**Finding the strain along [0001] under uniaxial stress that gives InCuO2 (P6_3/mmc) a chosen maximum zone-centre phonon frequency without LO shift**

We want the strain along [0001] under uniaxial stress that brings the maximum zone-centre phonon frequency without LO shift of InCuO2 (P6_3/mmc) to 667 cm⁻¹. A deviation of up to 2 cm⁻¹ is accepted. The runs use PBEsol, in VASP. The available settings are 0, +1, +2 and +3 %. No others can be run.

At 0 %, the starting point, the value is 710 cm⁻¹. The first setting was the outermost one available. Its value was too high. So the remaining choices all lie on one side. We try +1 % next and obtain 696 cm⁻¹. A straight line through the last two runs reaches the target at about +3.1 %. The nearest setting available is +3 %. It gives 666 cm⁻¹. The target is met, so the search finishes.